Using PET-OMat-S in UPET, we vary the pressure for Au2P3 (C2/m) until its density comes to 8.690 g/cm³, within 0.030 g/cm³. Keep in mind that runs can be done only at 0, 1.5, 3, 4.5 and 6 GPa.

The first run, at 0 GPa, gives 8.352 g/cm³.

The current result is too low. We know that pressure raises the density, so we move to 1.5 GPa, and the value there is 8.503 g/cm³.

From the last two runs, a linear estimate places the target at about 3.4 GPa. At 3 GPa, the nearest available setting, we obtain 8.643 g/cm³.

We are closer, but not there yet. Going further, to 4.5 GPa, gives 8.774 g/cm³.

There is no setting that works here. The target of 8.690 g/cm³ falls between the results for 3 GPa and 4.5 GPa, two neighbouring settings, and both miss it by more than the tolerance. 3 GPa is nearer, at 8.643 g/cm³. A straight-line estimate gives about 3.5 GPa.